This search looks for the biaxial strain in the (001) plane at which the strain normal to the plane of SiGeSn (Cm) comes to 0.465 %, within 0.100 %, using PBE in VASP 6.6.1. We can run calculations only at -1.6, -0.8, +0.8 and +1.6 %.

We start at -1.6 % and obtain 0.990 %. The current result is too high, and a crystal that is stretched in a plane usually gets thinner across it. The next run therefore uses +0.8 % and yields -0.480 %. A straight line through the last two runs reaches the target at about -0.74 %. The nearest available setting is -0.8 %, which gives 0.478 %. The target of 0.465 % is met within the tolerance, so no further run is needed.